For AlBAsN (R3m), we want the thickness of a film with (11-20) faces that gives a surface energy of 1.187 J/m² within 0.004 J/m². Calculations with PET-OMAD-S in UPET 0.3.1 settle this. We can run the calculations at 4.9, 6.5, 8.1 and 9.8 Å, and at no other settings.

The first run, at 9.8 Å, gives 1.154 J/m².

An extreme setting was used first, and the result was too low. The remaining candidates all lie on one side of it. Next is 6.5 Å, with a result of 1.188 J/m². That is close enough to the target of 1.187 J/m², and the search stops.